Calculations with LDA in VASP were used to determine the strain along [100] under uniaxial stress for which HfNbPb2O6 (P4/mmm) reaches a mean nearest-neighbour distance of 2.1720 Å, within 0.0010 Å. Calculations are available only at -3, -2, -1 and 0 %, so the answer is limited to these settings.

Starting at 0 %, we obtain 2.1782 Å. Given that stretching a crystal usually moves its atoms apart, a value that is too high points toward −2 %, and the run there gave 2.1644 Å. A straight line through the last two runs reaches the target at about −0.9 %. The nearest available setting is −1 %, which gives 2.1725 Å. This lies within the tolerance around the target of 2.1720 Å, so the search ends after three runs.

The table below lists all runs described above, in the order in which they were made.

```
strain (%)	mean nearest-neighbour distance (Å)
0	2.1782
-2	2.1644
-1	2.1725
```